### A target lattice parameter a for MgAl2SnO6 (R32): search over the pressure

For MgAl2SnO6 (R32), a lattice parameter a of 5.0888 Å is wanted, within 0.0040 Å. The pressure that gives it is found from r2SCAN calculations in the unnamed code. Calculations can be carried out at 0, 4, 8 and 12 GPa, and at no other settings.

The search is started at 4 GPa. The result is 5.0625 Å.

0 GPa is chosen next. The reason is that the current value is too low and pressure usually shortens the lattice parameters. The run at 0 GPa gives 5.0886 Å. This lies within the tolerance of the target. The search is finished after two runs.